# Selecting among crystals of space group P4mm by density of states near the Fermi level

Among 8 crystals of space group P4mm, one with a density of states near the Fermi level of 0.44 states/eV per atom, to within 0.01 states/eV per atom, is sought. Each candidate is calculated in turn with MS2 in GPAW. Before these calculations, all structures had been relaxed with rev-vdW-DF2.

Known values of the mean atomic mass for all candidates are given below.

```
candidate  mean atomic mass (u)
CuSnS2                     61.6
ZnSnTe2                   109.8
CuAgSn2                   102.2
Cr2TeSe                    77.6
ZnSnS2                     62.1
ZnSnSe2                    85.5
CuSn3O4                    60.5
In2CuAg                   100.3
```

For crystals of space group P4mm, earlier results link the mean atomic mass to the density of states near the Fermi level: where the mean atomic mass is higher, the density of states near the Fermi level is mostly higher. The choice of candidates follows this.

First, CuSn3O4 is calculated: 0.19 states/eV per atom. This is too low, so a crystal with a higher mean atomic mass is next: CuAgSn2, at 102.2 u. It gives 0.43 states/eV per atom. This is the crystal that was looked for, and the search ends.